# Finding the biaxial strain in the (001) plane at which Al4Ga2As3P3 (Pm) reaches a target volume per atom

Question: what biaxial strain in the (001) plane gives Al4Ga2As3P3 (Pm) a volume per atom of 21.44 Å³, within 0.02 Å³? The runs below use r2SCAN as implemented in VASP 6.6.1. The settings I can compute are limited to -1.5, -1, -0.5 and 0 %.

The first run, at 0 %, gives 21.58 Å³.

Result so far: too high. It is known that stretching a crystal usually gives it more volume, which points to -0.5 %. That run gives 21.43 Å³.

This meets the target within the tolerance, which ends the search after two runs.